In this example we ask at which thickness of a film with (110) faces the mean nearest-neighbour distance of CuI (zinc blende) reaches 2.5415 Å, within 0.0020 Å. We answer the question with calculations using PET-MAD-S 1.6+D3(BJ) in UPET. The available settings are limited to 4.2, 6.3, 8.4 and 10.6 Å, and the answer must be sought among these.

To begin with, we try 10.6 Å, and the result is 2.5506 Å. Since the first run sat at the edge of the available settings and its value was too high, the remaining settings all lie on one side. Of these, 6.3 Å is tried next and gives 2.5323 Å.

Since the results at 6.3 Å and 10.6 Å enclose the target, the next run is at 8.4 Å, between the two. The result is 2.5420 Å. The value agrees with the target of 2.5415 Å within the tolerance, which concludes the search after three runs.